**Choice of share of Mg replaced by Cd for a target band gap of MgZnO2 (P3m1)**

We search for the share of Mg replaced by Cd that brings the band gap of MgZnO2 (P3m1) to 1.191 eV, within 0.090 eV, using PBEsol calculations in Quantum ESPRESSO. The available settings are limited to 0, 33.3, 66.7 and 100 %.

The run at 100 % comes first and gives 0.000 eV. With the value of the first run too low at the extreme setting, the search can proceed in one direction only. It continues with 66.7 %, giving 0.615 eV.

A straight line through the two latest results meets the target near 36 %, so 33.3 % is run next. It gives 1.209 eV. The target of 1.191 eV is reached at 33.3 %, with 1.209 eV, after three runs.